Target: a mean nearest-neighbour distance of 2.648 Å, within 0.030 Å. Candidates: 13 crystals that contain zirconium. Each is calculated in turn with MACE-MPA-0 in MACE.

The mean atomic mass of each candidate is already known:

```
candidate,structure,mean atomic mass (u)
Zr3W2Si3,P6_3/mcm,90.70
Zr5TiO6,P-6,50.00
Zr4NbN5,R-3m,52.78
ZrHf2SiO8,P2,50.36
Mg2ZrHfO6,R3,41.43
Zr3Hf2O10,R-3m,52.71
ZrHf4C4N,R3m,86.72
SrZr2PbO6,Cmmm,57.33
Zr2TiSiO8,I-4m2,32.20
ZrCd2SiO6,Fm-3m,44.01
ZrHfS4,P2_1/m,66.33
ZrTiSi2O8,I-4,26.94
Zr6GeSnC6,R3m,57.91
```

The choice follows a trend seen in earlier results for crystals that contain zirconium. There, a higher mean atomic mass mostly means a larger mean nearest-neighbour distance.

The first candidate is ZrCd2SiO6. Its mean nearest-neighbour distance is 2.007 Å. That is too low. So the next candidate has a higher mean atomic mass: ZrHf4C4N, with 86.72 u. It gives 2.297 Å. Too low. Next is a crystal with a higher mean atomic mass, Zr3W2Si3 at 90.70 u. Result: 2.680 Å. The search ended without a match after three runs. The results so far and the search rule place the wanted mean atomic mass between 86.72 u and 90.70 u. None of the untried candidates falls in that range. The closest result was that of Zr3W2Si3, with 2.680 Å.